Question: at which share of Ir replaced by Pt does Ti2Co3Ir3 (R-3m) reach a lattice parameter a of 5.33 Å, to within 0.01 Å? The answer comes from PBEsol calculations run in the unnamed code. The available runs cover 0, 33.3, 66.7 and 100 %, and nothing in between or beyond.

A first calculation at 66.7 % comes out at 5.31 Å.

Too low so far. To see which way the value moves, we add a run at 100 %, which gives 5.33 Å.

It is within the tolerance, so the search is done after two runs.